### Biaxial strain in the (10-10) plane and the density of LiMoN2 (R3m)

Calculations with SevenNet-l3i5 in SevenNet show at which biaxial strain in the (10-10) plane the density of LiMoN2 (R3m) comes to 5.43 g/cm³, within 0.01 g/cm³. Only the settings -1, 0, +1 and +2 % are available for runs.

The search begins at -1 %, with a result of 5.59 g/cm³. The value so far is too high. It is known that stretching a crystal usually lowers its density. The next run therefore used 0 % and gave 5.51 g/cm³.

By a linear estimate from the last two runs, the target lies near +1.0 %. The closest setting is +1 %. Its result is 5.43 g/cm³. This is close enough to the target of 5.43 g/cm³. The search stops here.